Using SIESTA with PBEsol+D3(BJ), we determine the biaxial strain in the (001) plane at which the mean nearest-neighbour distance of Mg3ZnO4 (Pm-3m) comes to 2.0824 Å, allowing a tolerance of 0.0030 Å. Runs are limited to -3, -2, -1 and 0 %, and no intermediate settings are available.

Starting at 0 %, we obtain 2.1055 Å.
Physically, stretching a crystal usually moves its atoms apart. As the value so far is too high, the next run was made with -2 %, which yields 2.0634 Å.
A straight line through the last two runs reaches the target at about -1.1 %. The nearest available setting is -1 %, which gives 2.0844 Å.
The deviation from the target is now within the tolerance. In all, three runs were made.